### Band gap of Ba2H3NO6 (P-62m) and the biaxial strain in the (0001) plane required for a given value

The band gap of Ba2H3NO6 (P-62m) is to be brought to 2.83 eV, within 0.02 eV, by adjusting the biaxial strain in the (0001) plane. Each run is an LDA calculation in Quantum ESPRESSO. Structural relaxation had been carried out earlier with PBEsol. The settings open to calculation are restricted to 0, +1.2, +2.4 and +3.6 %.

A first run at 0 % gives 2.50 eV. The search began at the end of the range. That first value was too low. So the remaining settings all lie on one side. Next comes +2.4 %, which gives 2.71 eV. Drawing a straight line through the two latest results gives roughly +3.8 %. The run is made at +3.6 %, the nearest available, and returns 2.83 eV. That result lies within the tolerance, and the search is complete.